Which biaxial strain in the (010) plane gives TaNb2CN2 (Imm2) the volume per atom we want

This search looks for the biaxial strain in the (010) plane that gives TaNb2CN2 (Imm2) a volume per atom of 11.203 Å³, within 0.030 Å³. All runs use PBE in the unnamed code. Only a fixed set of settings is available for runs, namely -2, -1, 0, +1 and +2 %.

The first run, at 0 %, gives 11.048 Å³. The value so far is too low. Since stretching a crystal usually gives it more volume, the next setting to try is +2 %, and it gives 11.397 Å³. A straight line through the last two runs reaches the target at about +0.9 %. The nearest available setting is +1 %, which gives 11.222 Å³. The target of 11.203 Å³ is met within the tolerance, and the search ends here.